Which pressure brings the lattice parameter a of InP (zinc blende) to a set value?

You vary the pressure for InP (zinc blende) until its lattice parameter a comes to 5.6968 Å within 0.0090 Å. The calculations run in VASP with PBEsol. For this task, you pick your runs from 0, 2, 4 and 8 GPa and from nothing else.

You start at 2 GPa and obtain 5.8242 Å. The current value is too high. From physics we know that pressure usually shortens the lattice parameters, so 8 GPa is the sensible next choice. It yields 5.6934 Å. With this result the search is complete. If you interpolate between the runs, you get about 7.84 GPa for exactly 5.6968 Å.